The question considered here is at which pressure the lattice parameter c of Al2GaInO6 (R3) reaches 13.5669 Å, to within 0.0100 Å. It is answered by calculations with MACE-MPA-0 in MACE 0.3.16. It should be understood that results can be obtained solely at 0, 2.5, 5 and 7.5 GPa.

The search begins at 0 GPa, where the value obtained is 13.6997 Å.

The value obtained so far is too high. Since pressure usually shortens the lattice parameters, the next run is made at 5 GPa, which gives 13.5651 Å.

It agrees with the target of 13.5669 Å within the tolerance, which concludes the search.

Exactly 13.5669 Å would, on interpolation between the runs, correspond to a setting of about 4.93 GPa.